Out of 16 films that contain aluminium, which one has a surface energy of 2.2 J/m² within 0.1 J/m²? Candidates are calculated one at a time with PBE in VASP to answer this. For each candidate, the mean nearest-neighbour distance is known from previous calculations and is shown below.

```
candidate          crystal structure    film  mean nearest-neighbour distance (Å)
AlInPt(110)             half-Heusler   4.4 Å                                 2.53
NbAlO4(100)                     C2/m  17.5 Å                                 1.87
Al5In2(11-20)                   R-3m   4.6 Å                                 2.87
AlNiPtAs(100)                 Pmn2_1   7.4 Å                                 2.39
Al3AsP2(100)                  Pmn2_1   9.9 Å                                 2.37
Al2Ga3As4P(11-20)                R3m   6.0 Å                                 2.44
Al2GaSb3(11-20)                 P3m1   6.6 Å                                 2.69
Al4SbAs3(010)                     Cm  10.4 Å                                 2.49
Sc4AlN5(110)                  I4/mmm   4.5 Å                                 2.08
Al5GaN6(10-10)                  P31m   9.4 Å                                 1.86
Al3Ga2As2P3(100)                Imm2   5.9 Å                                 2.38
AlSb(100)                      I-4m2   8.2 Å                                 2.82
Al2Pd3(110)                   I4/mmm   4.4 Å                                 2.52
EuAl2Si2(11-20)                P-3m1   8.4 Å                                 2.59
GaAlP2(100)                    P-4m2   5.8 Å                                 2.36
Al3Ga2Sb2As3(010)                 Cm   6.3 Å                                 2.52
```

Among films that contain aluminium, earlier results indicate that a larger mean nearest-neighbour distance usually goes with a lower surface energy. That trend is used to guide the search. AlInPt(110) was calculated first and gives a surface energy of 0.9 J/m². The value falls short, so the next choice is Al5GaN6(10-10), whose mean nearest-neighbour distance of 1.86 Å is smaller. Its result is 2.2 J/m². This is the one we were after, which ends the search after two runs.